Picking a candidate from crystals that contain oxygen by bulk modulus

Among 8 crystals that contain oxygen, we want one whose bulk modulus is 63.6 GPa, within 4.0 GPa. The bulk modulus is calculated for each candidate in turn, with SevenNet-0 in SevenNet 0.13.0.

The formation energy for each candidate is already known from earlier calculations:

```
candidate,formation energy (eV/atom)
ZnCd2O3 (P-6m2),-1.08
BaRu2PbO6 (P4/mmm),-1.35
Li4CuAgAu2O4 (Fmm2),-1.06
In2Cd3SnO8 (Cm),-1.33
ScAlIn2O6 (P-6m2),-2.41
CaInAsO (P6_3mc),-1.41
BaHfAl2O6 (P4/mmm),-2.88
ScAlGa6O12 (P1),-2.20
```

The choice is guided by earlier results for crystals that contain oxygen, where a higher formation energy usually came with a lower bulk modulus.

Our first run is on ScAlIn2O6, which gives 169.2 GPa.

Too high. Next is ZnCd2O3, whose formation energy is higher at -1.08 eV/atom, and it gives 112.7 GPa.

Above target, so on to Li4CuAgAu2O4, where the formation energy is higher (-1.06 eV/atom). It gives 61.1 GPa.

So this is the one, and the search ends here.